Which biaxial strain in its plane gives ReMoS4 (single layer) a density of states near the Fermi level of 0.43 states/eV per atom, within 0.01 states/eV per atom? To find out, we ran PBEsol calculations in GPAW at several settings. The available settings for this search are -3, -1.5, 0, +1.5 and +3 %, so the answer has to be taken from these alone.

The initial setting is +1.5 %, and it gives 0.54 states/eV per atom. That result is too high. To see which direction lowers it, a second run is made at -1.5 %, giving 0.46 states/eV per atom.

From a straight line through the latest two values, the target falls at roughly -2.6 %. Running the nearest setting, -3 %, gives 0.44 states/eV per atom. The result is close enough to the target of 0.43 states/eV per atom, and the search stops after three runs.

The complete set of runs, in order of execution, is given in the table that follows.

```
strain (%)  DOS within 0.2 eV of the Fermi level (states/eV per atom)
1.5                                                              0.54
-1.5                                                             0.46
-3                                                               0.44
```